## A worked search: phonon-limited resistivity at 300 K across crystals of the Cu3Au type

We have 11 crystals of the Cu3Au type and want one whose phonon-limited resistivity at 300 K is 15.22 μΩ cm, give or take 0.40 μΩ cm. The phonon-limited resistivity at 300 K is calculated with the unnamed plane-wave code at the r2SCAN level, one crystal at a time. Here is the Fermi velocity of each candidate, as found in earlier calculations.

| candidate | mean Fermi velocity (×10⁵ m/s) |
|---|---|
| TaIr3 | 6.59 |
| Zr3Hf | 4.50 |
| LuPt3 | 4.17 |
| NiMo3 | 5.46 |
| Cu3Au | 9.00 |
| ZrIr3 | 5.33 |
| CuPt3 | 4.19 |
| NiW3 | 5.50 |
| ZrAl3 | 7.55 |
| ScPt3 | 4.05 |
| HfRh3 | 4.70 |

Among crystals of the Cu3Au type, a higher Fermi velocity has mostly gone with a lower phonon-limited resistivity at 300 K in earlier results, and this helps us decide what to try next.

First, ZrIr3: the calculation gives 9.30 μΩ cm. That falls short of the target, so we choose a candidate with a lower Fermi velocity, namely CuPt3 at 4.19 ×10⁵ m/s. The calculation gives 8.53 μΩ cm. For CuPt3, the result moved away from the target, not towards it. The Fermi velocity clearly does not tell the whole story, so the search goes on. Since the value is too low, we look for a lower Fermi velocity. ScPt3 has 4.05 ×10⁵ m/s, and its result is 16.59 μΩ cm. The result is above the target, so the next candidate should have a higher Fermi velocity. We choose LuPt3, with 4.17 ×10⁵ m/s, and get 15.31 μΩ cm. That is close enough to the target of 15.22 μΩ cm, so the search ends with this crystal.